At which biaxial strain in the (11-20) plane does the density of BaTiO3 (R3m) come to 6.089 g/cm³, within 0.010 g/cm³? We settle this by calculations with LDA in GPAW 26.7.0. Calculations are available only at the following settings: -1.6, -0.8, 0, +0.8 and +1.6 %.

At -0.8 %, the first run gives 6.318 g/cm³.

With the result too high, we can rely on a simple physical fact: stretching a crystal usually lowers its density. The setting that this suggests next is +0.8 %, and it gives 6.169 g/cm³.

A linear estimate from the last two points puts the target near +1.66 %, so we run at +1.6 %, the closest setting, and obtain 6.094 g/cm³.

Since this agrees with 6.089 g/cm³ within the tolerance, the search is complete after three runs.